Reaching a target density in LiAlO2 (R-3m) by varying the share of Al replaced by Ga

Which share of Al replaced by Ga gives LiAlO2 (R-3m) a density of 3.496 g/cm³, within 0.100 g/cm³? We find out by calculation with SevenNet-0 in SevenNet. Only the settings 0, 33.3, 66.7 and 100 % are open to us.

The search starts at 33.3 %, which gives 3.872 g/cm³. The value lies above the target. One point does not fix the direction. So we try 66.7 % next, which gives 4.406 g/cm³. Fitting a straight line to the last two runs gives about 10 %. So the next run is at 0 %. It gives 3.293 g/cm³. The search ends without a match. Settings 0 % and 33.3 % sit next to each other. Their results enclose 3.496 g/cm³. Neither is close enough. The best run is 0 %, giving 3.293 g/cm³. A linear estimate places the target at about 12 %.